# Search over pressure for a target maximum zone-centre phonon frequency without LO shift in Ti (P6/mmm)

Calculations with r2SCAN in the unnamed code serve to locate the pressure at which Ti (P6/mmm) reaches a maximum zone-centre phonon frequency without LO shift of 250 cm⁻¹, within 1 cm⁻¹. Runs are possible at 0, 4, 8 and 12 GPa only, so the answer has to be one of these settings.

The first run, at 0 GPa, gives 235 cm⁻¹. A value below the target came from the very first run, which used an extreme setting. Only the settings on the opposite side are left, and 8 GPa is tried next, giving 250 cm⁻¹. With this value inside the tolerance, the search stops after two runs.